The aim is to find the strain along [010] under uniaxial stress at which the uniaxial stress of Hf4SiGeSn2O16 (Pmmm) reaches 1.565 GPa, within 0.300 GPa. This is determined by calculations with PBE in GPAW. The set of admissible settings is restricted to -1, -0.5, +0.5 and +1 %.

The search begins at -0.5 %, where the result is -1.591 GPa. The present value is too low. As more stretching needs more tensile stress, the appropriate next setting is +1 %. The calculation at this setting gives 3.054 GPa. On a linear estimate from the last two runs, the target lies near +0.52 %. The closest setting available is +0.5 %, and the result there is 1.549 GPa. The result matches the target within the tolerance, and the workflow stops after three runs.